The target here is a volume per atom of 16.194 Å³ for VFeSb (half-Heusler), accepted within 0.007 Å³. Runs at different values of the strain along [001] under uniaxial stress are calculated with PET-OMat-S in UPET until one meets it. Only the settings 0, +0.5, +1 and +1.5 % can be computed.

A first run is made at +1 %. It gives 16.241 Å³. Because stretching a crystal usually gives it more volume, and the value so far is too high, the workflow moves to +0.5 %. This run gives 16.197 Å³. The search is complete after two runs, because this value is within the tolerance.